### Finding a crystal with a wanted mean nearest-neighbour distance among crystals that contain fluorine

We search 14 crystals that contain fluorine for a mean nearest-neighbour distance of 2.476 Å, within 0.040 Å. Candidates are calculated one by one with r2SCAN in VASP.

We already have the mean atomic mass for all candidates. The table lists it.

```json
[
  {"candidate": "BiCl2F", "structure": "P4/mmm", "mean atomic mass (u)": 75},
  {"candidate": "YF3", "structure": "Fm-3m", "mean atomic mass (u)": 36},
  {"candidate": "CsAsF6", "structure": "R-3", "mean atomic mass (u)": 40},
  {"candidate": "Cs3TeF", "structure": "Pm-3m", "mean atomic mass (u)": 109},
  {"candidate": "Cs2InAgF6", "structure": "Fm-3m", "mean atomic mass (u)": 60},
  {"candidate": "BiOF", "structure": "P4/nmm", "mean atomic mass (u)": 81},
  {"candidate": "Rb2KScF6", "structure": "Fm-3m", "mean atomic mass (u)": 37},
  {"candidate": "Cs3CuF5", "structure": "P4/mbm", "mean atomic mass (u)": 62},
  {"candidate": "Li3ScCl4F2", "structure": "I4/mmm", "mean atomic mass (u)": 25},
  {"candidate": "FeF3", "structure": "R-3c", "mean atomic mass (u)": 28},
  {"candidate": "CsGeI2F", "structure": "P4/mmm", "mean atomic mass (u)": 96},
  {"candidate": "BeHgF3", "structure": "cubic perovskite", "mean atomic mass (u)": 53},
  {"candidate": "Al2Cl3F3", "structure": "Fmmm", "mean atomic mass (u)": 27},
  {"candidate": "Pb3IF5", "structure": "Cmc2_1", "mean atomic mass (u)": 94}
]
```

A guide for crystals that contain fluorine: when the mean atomic mass is higher, the mean nearest-neighbour distance is mostly larger. Earlier results show this. The first candidate is Cs3CuF5. Its mean nearest-neighbour distance comes out as 2.368 Å. Since the value is too low, the next candidate has a higher mean atomic mass. That is BiCl2F, with 75 u. Its result is 2.477 Å. That matches the target of 2.476 Å. The search ends here.